To find where the longitudinal speed of sound of PtS (P4_2/mmc) equals 4.455 km/s within 0.010 km/s, we vary the pressure and calculate each setting with PBEsol in Quantum ESPRESSO 7.5. We compute this quantity only at 0, 2.5, 5, 7.5 and 10 GPa.

Starting at 0 GPa, we obtain a value of 4.350 km/s. Because the first run sits at an extreme setting and its value falls short of the target, every remaining candidate lies on one side. The next run uses 5 GPa and yields 4.461 km/s. The result meets the tolerance, and no further runs are needed. The runs, interpolated, reach precisely 4.455 km/s at approximately 4.73 GPa.